Which of 8 crystals of space group P-43m that contain arsenic has a Young's modulus of 90.6 GPa, within 1.0 GPa? We calculate the Young's modulus one candidate at a time with r2SCAN in the unnamed plane-wave code. We already have the mean nearest-neighbour distance of every candidate from earlier calculations. The table shows them.

| candidate | mean nearest-neighbour distance (Å) |
|---|---|
| Al4SbAs3 | 2.499 |
| Ge3As4 | 2.472 |
| Ga3InAs4 | 2.488 |
| In4As3P | 2.602 |
| Li4Zn4AsP3 | 2.484 |
| Li4Zn4As3P | 2.514 |
| Ga4Sb3As | 2.561 |
| In4AsP3 | 2.573 |

Earlier results for crystals of space group P-43m that contain arsenic show that a larger mean nearest-neighbour distance mostly goes with a lower Young's modulus. This guides the choice.

For In4AsP3, the first candidate, the Young's modulus is 84.6 GPa. Since the result is too low, the next candidate has a smaller mean nearest-neighbour distance: Ga4Sb3As, at 2.561 Å, giving 90.8 GPa. This is the crystal we wanted. We stop here.